This page records a search for the share of N replaced by As that brings the lattice parameter a of AlN (rock salt) to 5.050 Å (tolerance 0.060 Å), using r2SCAN in VASP 6.6.1. The only settings available for runs are 0, 25, 50, 75 and 100 %.

At 50 % the result is 4.764 Å. The result is too low. I made a second run at 100 % to find the direction, and it gives 5.256 Å. By a straight line through the two latest results the target lies at about 79 %. At 75 %, the closest available, I get 5.034 Å. The target of 5.050 Å is met within the tolerance, and the search stops.